The search covers 14 crystals of space group P3m1 and looks for a density of 7.2 g/cm³, allowing 0.3 g/cm³. Candidates are calculated singly with PBE, using VASP. The following table lists the known mean atomic mass of each candidate.

\begin{tabular}{lr}
\hline
candidate & mean atomic mass (u) \\
\hline
MnFePd9Pt & 105.30 \\
ZrCrMoN3 & 46.87 \\
Zn3CuO4 & 40.46 \\
SrLiLaZr3O9 & 43.41 \\
AlGaPN & 35.42 \\
Ta2Nb4C3N3 & 67.63 \\
V3Ge2Sn2C3 & 57.15 \\
Ta3NbP4 & 94.96 \\
Zr5TaC4 & 68.51 \\
La3ScO6 & 55.77 \\
ZnSnSeS & 73.78 \\
Si5SnC6 & 27.60 \\
Si4Ge3C & 42.78 \\
K2Ge2SbP & 62.70 \\
\hline
\end{tabular}

Among crystals of space group P3m1, earlier results show that those with a higher mean atomic mass mostly have a higher density. This guides the choice of the next candidate.

1. The first calculation, for SrLiLaZr3O9, yields 5.0 g/cm³.
2. The result falls short of the target, so the search moves to K2Ge2SbP, whose mean atomic mass of 62.70 u is higher. It gives 3.5 g/cm³.
3. Against the rule of thumb, the result for K2Ge2SbP lies further from the target than before, so the mean atomic mass does not account for everything. The search proceeds. With the last result too low, Ta3NbP4 is chosen next for its higher mean atomic mass of 94.96 u. Its calculation gives 8.1 g/cm³.
4. Since the result lies above the target, a crystal with a lower mean atomic mass is taken next: Zr5TaC4, at 68.51 u, which gives 7.3 g/cm³.

The result matches the target of 7.2 g/cm³ within the tolerance, so the search stops with this crystal.